I look for a work function of 3.64 eV, within 0.03 eV, among 10 sheets that contain tellurium. Each candidate is calculated separately with PBE+D3(BJ) in Quantum ESPRESSO.

From previous calculations, the candidates have the following mean nearest-neighbour distances:

```
candidate	form	mean nearest-neighbour distance (Å)
SiTe2	5 layers	2.71
CuTe	3 layers	2.59
SnTe2	parallel, Te over a deeper Te	2.98
InSbTe3	single layer	2.97
In3Te4	2 layers	2.94
LaTe3	2 layers	3.17
As2TeC2	single layer	2.09
B2TeS2	single layer	2.05
Ge2P2Te	2 layers	2.43
In2Te3	3 layers	2.94
```

My choice follows earlier results for sheets that contain tellurium, in which the work function is mostly larger where the mean nearest-neighbour distance is larger.

I start with In3Te4. Its work function comes out at 4.96 eV. Too high. Moving to a smaller mean nearest-neighbour distance, the next choice is B2TeS2 (2.05 Å), which yields 3.66 eV. This crystal fits, which ends the search.